## Screening crystals of two elements for a specified volume per atom

The search covers 10 crystals of two elements, of which one with a volume per atom of 9.90 Å³, to within 0.70 Å³, is required. Each candidate is calculated individually with PBE+D3(BJ) in VASP. The following table lists the candidates together with their known mean atomic mass.

```
candidate  structure  mean atomic mass (u)
PbS              R3m                   120
TiAs            Cmmm                    61
BaO        rock salt                    77
Cd2S            P3m1                    86
NbH2        fluorite                    32
TiS2       CdI2 type                    37
LiSb2           R-3m                    83
MgH2        P4_2/mnm                     9
BaS        rock salt                    85
MoS2           P-3m1                    53
```

Previous results for crystals of two elements indicate that the volume per atom is mostly larger where the mean atomic mass is higher. This relation informs the selection.

The first calculation, for BaS, gives a volume per atom of 32.59 Å³.

To lower the result, the search moves to a lower mean atomic mass, selecting MgH2 (9 u). The value obtained is 9.76 Å³.

The result matches the target of 9.90 Å³, so this crystal is the one sought.